The question addressed here is which pressure yields a minimum optical phonon frequency of 57.2 cm⁻¹ for HSeC2 (C2/c), within 0.9 cm⁻¹. It is answered by r2SCAN+D3(BJ) calculations in the unnamed plane-wave code. The settings accessible to the calculations are restricted to 0, 2, 4, 6 and 8 GPa.

Starting at 0 GPa, the calculation yields 33.0 cm⁻¹. A value that was too low was obtained at the extreme setting used first, so that only one side of the range was left to be searched. The calculation with 4 GPa gave 52.3 cm⁻¹. The change moved the result towards the target without reaching it, so the setting is advanced further to 8 GPa. This gives 57.7 cm⁻¹. The result therefore agrees with the target of 57.2 cm⁻¹ within the tolerance, so no further runs were made. In total, three runs were required. An interpolation between the runs places the exact value of 57.2 cm⁻¹ at about 7.63 GPa.